## Target surface energy of BaCl2 (Pnma): scan over thickness of a film with (001) faces

This search looked for the thickness of a film with (001) faces at which BaCl2 (Pnma) had a surface energy of 0.312 J/m², within 0.001 J/m². All runs used r2SCAN in GPAW. Calculations were possible only at 4.7, 9.4, 14 and 18.7 Å, so the search was restricted to these settings.

We started at 9.4 Å, which gave 0.296 J/m².

The value was below the target. Since a single run gave no direction, we tried 18.7 Å next, which gave 0.312 J/m².

This met the requirement, and no further runs were made.